Which biaxial strain in the (111) plane gives HfPtSi (half-Heusler) a strain normal to the plane of -1.171 %, within 0.100 %? We address this with PBEsol calculations in VASP. Calculations are available only at -1.5, -0.75, +0.75 and +1.5 %.

We begin with -1.5 %, which gives 1.285 %.

The current result is too high. It is known that a crystal that is stretched in a plane usually gets thinner across it. This points to -0.75 %, which yields 0.626 %.

We draw a straight line through the last two results. It reaches the target at about +1.30 %. At +1.5 %, the nearest option, we obtain -1.170 %.

With this result inside the tolerance, the search stops.